### Which of the films that contain oxygen has the wanted minimum direct gap

Among 15 films that contain oxygen, which one has a minimum direct gap of 4.315 eV, within 0.100 eV? To answer this, we calculate the minimum direct gap with PBEsol in the unnamed plane-wave code, one candidate after another.

Earlier calculations give the mean nearest-neighbour distance for every candidate. The following table lists them.

\begin{tabular}{lrrr}
\hline
candidate & crystal structure & film & mean nearest-neighbour distance (Å) \\
\hline
ThHfSi2O8(100) & I-4m2 & 10.3 Å & 1.731 \\
InCu3O2(0001) & R-3m & 13.0 Å & 1.926 \\
AlCuO2(10-10) & P6\_3/mmc & 12.3 Å & 1.852 \\
LiSbO3(11-20) & R-3 & 7.8 Å & 1.955 \\
Na2Be2O3(001) & P2\_1/c & 7.4 Å & 1.775 \\
CdO(001) & P4\_2/mnm & 7.2 Å & 2.103 \\
NaTaO3(11-20) & R3c & 5.5 Å & 1.975 \\
Mg4ZnO5(010) & Immm & 8.4 Å & 2.097 \\
TiO2(110) & – & 12 Å, O at the surface & 1.864 \\
RbSrCO3F(11-20) & P-6m2 & 5.3 Å & 1.840 \\
Bi2SO2(100) & Pnnm & 3.8 Å & 2.248 \\
GaInO3(100) & C2/m & 19.1 Å & 1.905 \\
MgGeO3(10-11) & R-3 & 16.4 Å & 1.878 \\
SiGeO4(010) & Cmmm & 12.3 Å & 1.796 \\
LiNbO3(001) & C2/c & 9.8 Å & 1.860 \\
\hline
\end{tabular}

Among films that contain oxygen, a larger mean nearest-neighbour distance mostly goes with a smaller minimum direct gap. We use this to guide the search. A first calculation, for Bi2SO2(100), gives a minimum direct gap of 1.693 eV. The value is too low. A smaller mean nearest-neighbour distance is called for, so InCu3O2(0001) comes next (1.926 Å). The result is 0.259 eV. The result for InCu3O2(0001) moved away from the target, against the rule of thumb. The mean nearest-neighbour distance is not all that counts. The search continues. Since the value is too low, the next crystal should have a smaller mean nearest-neighbour distance. The choice is ThHfSi2O8(100), at 1.731 Å, and it yields 4.354 eV. The result matches the target of 4.315 eV. This crystal is the one sought.